This search covers 8 crystals that contain caesium. The target is an effective electron mass of 0.11 mₑ, within 0.01 mₑ. We run PBEsol in GPAW 26.7.0 for one candidate at a time. We did not relax the structures with the same method. The relaxation was done before, with PBE. We already know the minimum direct gap of every candidate from earlier calculations:

| candidate | structure | minimum direct gap (eV) |
|---|---|---|
| CsLiPb2Cl6 | P4/mmm | 2.07 |
| CsPbI3 | P4/mbm | 1.47 |
| CsLi3O2 | P-3m1 | 2.04 |
| Cs2SnPbI6 | P4/mmm | 0.79 |
| CsAu3SbCl | P3m1 | 0.84 |
| CsAu3AsCl | P3m1 | 0.76 |
| CsSnI3 | P4/mbm | 0.56 |
| CsGeI3 | P4/mbm | 0.59 |

This rule holds for crystals that contain caesium in earlier results: if the minimum direct gap is larger, the effective electron mass is mostly larger too. It guides the search.

First we calculate CsLiPb2Cl6. Its effective electron mass is 0.32 mₑ. This is too high. So we pick a crystal with a smaller minimum direct gap: CsAu3SbCl, with 0.84 eV. It gives 0.20 mₑ. Too high. We move to a smaller minimum direct gap and choose CsSnI3, whose minimum direct gap is 0.56 eV. The result is 0.12 mₑ. So this crystal is the one we wanted. We stop.